Problem: among 10 crystals that contain nitrogen, find one with a density within 0.10 g/cm³ of 6.38 g/cm³. Method: PET-MAD-S 1.6, in UPET, calculating one candidate after another.

For each candidate, the mean atomic mass is known in advance. It is listed here.

\begin{tabular}{lrr}
\hline
candidate & structure & mean atomic mass (u) \\
\hline
Sc3GaN4 & P4/mmm & 32.58 \\
Al5Sb2AsN2 & C2 & 48.14 \\
BeSiN2 & P-6m2 & 16.28 \\
ZrHfNbN3 & P3m1 & 67.44 \\
Sc3Ga4InN8 & P1 & 40.04 \\
Si3Ge3N8 & P-6 & 29.59 \\
Nb4CN2 & I4/mmm & 58.81 \\
Ti2NbN3 & C2/m & 38.44 \\
KWN2F & P4/mmm & 53.99 \\
Li2SnN2 & P-3m1 & 32.12 \\
\hline
\end{tabular}

Among crystals that contain nitrogen, a higher mean atomic mass mostly goes with a higher density, according to earlier results. This helps us choose the next candidate. Our first choice is ZrHfNbN3, which gives 9.69 g/cm³. We are above the target, so we move to Ti2NbN3, with a lower mean atomic mass of 38.44 u. Its result is 6.42 g/cm³. This is the crystal we were looking for, so the search ends after two runs.